Aim: to find the biaxial strain in the (0001) plane at which the in-plane stress of Ca2N (R-3m) reaches 1.8 GPa, within 0.2 GPa. Method: revPBE calculations in SIESTA 5.4.2. Only the settings -1.5, -0.75, +0.75 and +1.5 % are available for the calculations.

Run 1, at -1.5 %, gives -2.1 GPa. The current result is too low. It is known that more stretching needs more tensile stress, so the search moves to -0.75 %, where the value is -1.0 GPa. Drawing a straight line through the two latest results puts the target near +1.16 %, so the next run is at +1.5 %. It gives 1.9 GPa. This meets the target of 1.8 GPa within the tolerance, and the search stops here.